**Density of Ge4SnC3 (P3m1) as a function of biaxial strain in the (0001) plane**

The biaxial strain in the (0001) plane is sought at which the density of Ge4SnC3 (P3m1) comes to 5.754 g/cm³, to within 0.009 g/cm³. Runs use GFN1-xTB with tblite. The answer is limited to the computed settings, which are 0, +0.5, +1 and +1.5 %.

At +1 %, the starting point, the result is 5.692 g/cm³. The last result is too low. As stretching a crystal usually lowers its density, the next candidate is 0 %, whose run gives 5.779 g/cm³. A straight line through the last two runs reaches the target at about +0.29 %. The nearest available setting, +0.5 %, gives 5.736 g/cm³. The search ends without a setting that satisfies the tolerance. The results for the neighbours 0 % and +0.5 % lie on either side of 5.754 g/cm³. The better of the two is +0.5 %, at 5.736 g/cm³. Linear interpolation between them suggests a setting of about +0.29 %.